Finding a match for a given volume per atom in crystals that contain oxygen

Which of these 11 crystals that contain oxygen has a volume per atom of 10.758 Å³, within 0.100 Å³? We calculate the volume per atom one candidate at a time, using PBEsol in VASP 6.6.1. The mean atomic mass of each candidate is already known:

| candidate | mean atomic mass (u) |
|---|---|
| MgTc4O8 (R-3m) | 41.56 |
| Ca2ZnWO6 (I4/m) | 42.54 |
| NaTiTa2O6 (Fm-3m) | 52.88 |
| W2TeO9 (P4/mmm) | 53.27 |
| BaSrScTaO6 (P4_2/mmc) | 54.69 |
| CaSO4 (I4_1/a) | 22.69 |
| ZrFePbBiO6 (Imm2) | 65.92 |
| Zn3CdO4 (Pmm2) | 46.57 |
| ZnCdO2 (Pmmm) | 52.45 |
| TiSi2GeO8 (P-1) | 25.39 |
| LaYGa2O6 (P3m1) | 46.33 |

The choice follows a trend seen in earlier results. For crystals that contain oxygen, those with a higher mean atomic mass mostly have a larger volume per atom. Start: ZrFePbBiO6, with a volume per atom of 14.021 Å³. Too high, so we look for a lower mean atomic mass. MgTc4O8 has 41.56 u. It gives 10.825 Å³. That matches the target of 10.758 Å³. This is the crystal sought.